## Films that contain oxygen screened by electron affinity

The aim was to find which of 10 films that contain oxygen had an electron affinity of 7.05 eV, within 0.20 eV. The electron affinity was calculated with LDA in SIESTA, one candidate at a time. Structural relaxation had been carried out earlier with a different method, PBE. The following table gives the band gap of the candidates, as found in earlier calculations.

```
candidate       crystal structure    film  band gap (eV)
ZnSnO3(11-20)                 R3c  10.7 Å            0.7
KCaCO3F(11-20)              P-6m2  12.9 Å            4.0
Al4SiO8(001)                 C2/m   7.4 Å            2.2
TiWO5(100)                 Pmn2_1   9.5 Å            1.0
ZnBeO2(110)                 I-42d   9.1 Å            2.7
ZrTiPb2O6(010)               Amm2  12.0 Å            2.4
Y2O3(0001)                   R-3c   5.1 Å            2.6
ZrSO(001)                   P2_13  11.5 Å            1.8
GeO2(001)                  rutile   8.7 Å            0.2
Ga2Ge2O7(001)                C2/c  13.9 Å            2.5
```

Earlier results for films that contain oxygen had shown that those with a larger band gap mostly had a smaller electron affinity. This guided the choice of candidates. Calculation began with Y2O3(0001), whose electron affinity came out at 0.94 eV. A result that low called for a smaller band gap. The next candidate, GeO2(001), with a band gap of 0.2 eV, gave 7.01 eV. The result matched the target of 7.05 eV within the tolerance, so this crystal was the one sought.